# In6As5N (P31m) and biaxial strain in the (0001) plane: a step-by-step search for a wanted mean nearest-neighbour distance

This search asks which biaxial strain in the (0001) plane gives In6As5N (P31m) a mean nearest-neighbour distance of 2.4723 Å, with a tolerance of 0.0020 Å. The answer comes from a series of calculations with GFN1-xTB in tblite 0.8.0. Only -2.4, -1.2, 0, +1.2 and +2.4 % are available as settings for the runs, and any answer must be chosen from among them.

Our first calculation, at 0 %, yields 2.4557 Å.

Because the current value is too low, we need to push it the other way. Here a basic physical fact helps: stretching a crystal usually moves its atoms apart. Following it, we choose +1.2 % and obtain 2.4647 Å.

A linear estimate from the last two runs points to roughly +2.2 %. The nearest setting we can use is +2.4 %, which gives 2.4732 Å.

This is close enough to 2.4723 Å to count as a match, so no further runs are needed. In total we made three runs.